The task: find one of 9 crystals of space group P4/mmm whose minimum direct gap is 3.55 eV, within 0.09 eV. We calculate candidates one by one with RPBE in VASP. The table below shows the formation energy for each candidate, taken from earlier calculations.

| candidate | formation energy (eV/atom) |
|---|---|
| LuScN2 | -1.69 |
| ZrHfSn2O6 | -2.23 |
| YScN2 | -1.57 |
| ZrHfPb2O6 | -2.35 |
| HfTiSn2O6 | -2.14 |
| ScAlN2 | -1.21 |
| ScInN2 | -0.57 |
| LaYAl2O6 | -3.04 |
| LaLu2YO6 | -2.89 |

Among crystals of space group P4/mmm, a higher formation energy mostly goes with a smaller minimum direct gap, as earlier results show. This guides our next pick.

The search begins with LuScN2, at a minimum direct gap of 0.17 eV. We need a higher value, so we move to a lower formation energy. LaYAl2O6 has -3.04 eV/atom and gives 3.56 eV. This crystal fits the target of 3.55 eV. We end the search here.